Setting the density of LiGeBO4 (I-4) by variation of pressure

For LiGeBO4 (I-4), the pressure was sought at which the density equalled 3.59 g/cm³ to within 0.01 g/cm³. The density was calculated with rev-vdW-DF2 using CP2K 2026.2. The calculations were restricted to 0, 1.5, 3 and 6 GPa, and no other settings were available.

A first calculation was carried out at 6 GPa and gave 3.81 g/cm³. The current value was too high, and because pressure raises the density, the search turned to the side this implied. At 1.5 GPa the result was 3.65 g/cm³.

From a linear estimate based on the last two runs, the target was expected at about -0.2 GPa. The next run, at 0 GPa, gave 3.59 g/cm³. As this was within the tolerance, the search stopped at that point.